The task is to find the biaxial strain in the (0001) plane that gives GaIn5P6 (P3m1) a volume per atom of 24.46 Å³, to within 0.07 Å³. The runs use PBEsol in SIESTA 5.4.2. Calculations are available only at the following settings: -2, -1, 0, +1 and +2 %.

The first run, at 0 %, gives 24.96 Å³.

So far the result is too high. It is known that stretching a crystal usually gives it more volume. The search therefore continues with −2 % and obtains 24.23 Å³.

From the last two runs, a linear estimate gives about −1.4 %. The closest available setting, −1 %, yields 24.59 Å³.

Between the neighbouring settings −2 % and −1 % the result passes the target value of 24.46 Å³, but neither lies within the tolerance. The best available setting is −1 %, which gives 24.59 Å³. Interpolating linearly puts the target at about −1.4 %.